To see where the lattice parameter a of Ni2PtSi2Ge (Pmm2) comes to 3.228 Å within 0.007 Å, I varied the pressure and calculated each case with r2SCAN in the unnamed plane-wave code. Of all the settings, only 0, 4, 8 and 16 GPa are open to me for runs.

I started at 0 GPa and got 3.266 Å. The last result was too high, and since pressure usually shortens the lattice parameters, 8 GPa was the sensible next setting. That run gave 3.191 Å. Following a straight line through the last two results, I expected the target near 4.1 GPa. So I tried 4 GPa, the nearest setting, and got 3.225 Å. Close enough to the target, so I stopped here.